**Target lattice parameter b for MgZnO2 (Cm): a search over share of O replaced by N**

I search for the share of O replaced by N that brings the lattice parameter b of MgZnO2 (Cm) to 3.3292 Å ± 0.0020 Å, calculating with MACE-MPA-0 in MACE. Available settings: 0, 5.56, 8.33 and 16.67 %. Calculations at other settings are not possible.

At 0 %, the result is 3.2867 Å.

My first run used the setting at one end of the range, and its result came out too low. That leaves only settings on one side, so I ran 8.33 % next, which gives 3.3051 Å.

Drawing a straight line through the last two results puts the target near 19.2 %. At 16.67 %, the nearest setting, I obtain 3.3282 Å.

This result lies within the tolerance of the target, and I stop after three runs.

Table of runs, in order of execution:

| share replaced (%) | b (Å) |
|---|---|
| 0 | 3.2867 |
| 8.33 | 3.3051 |
| 16.67 | 3.3282 |